Search over strain along [001] under uniaxial stress for a prescribed volume per atom in SrTiO3 (cubic perovskite)

Target: a volume per atom of 12.155 Å³ (tolerance 0.007 Å³) for SrTiO3 (cubic perovskite), adjusted through the strain along [001] under uniaxial stress. Method: rigid-ion Morse, LAMMPS 22 Jul 2025. The computed settings are restricted to 0, +1, +2 and +3 %.

Starting at 0 %, the calculation gives 12.072 Å³. It is known that stretching a crystal usually gives it more volume. As the value so far is too low, the next run used +2 % and yielded 12.158 Å³. The deviation from the target of 12.155 Å³ is within the tolerance, and the search ends after two runs. An interpolation between the runs gives about +1.93 % as the setting for exactly 12.155 Å³.